The aim was to find the pressure at which the lattice parameter a of AgW (Cmmm) reached 3.129 Å, within 0.002 Å. This was answered with PET-OMAD-S calculations in UPET 0.3.1. Only the settings 0, 2.5, 5 and 7.5 GPa were available for the runs.

The first run, at 5 GPa, gave 3.125 Å. Too low so far. One run alone could not show the direction, and a second was made at 0 GPa, with 3.106 Å. The direction was wrong. The next run was placed on the other side, at 7.5 GPa, and gave 3.135 Å. No setting met the tolerance. The target of 3.129 Å lay between the results for the neighbouring settings 5 GPa and 7.5 GPa, but neither was close enough. The closer of the two was 5 GPa, with 3.125 Å. A straight line between the two results reached the target at about 6.0 GPa.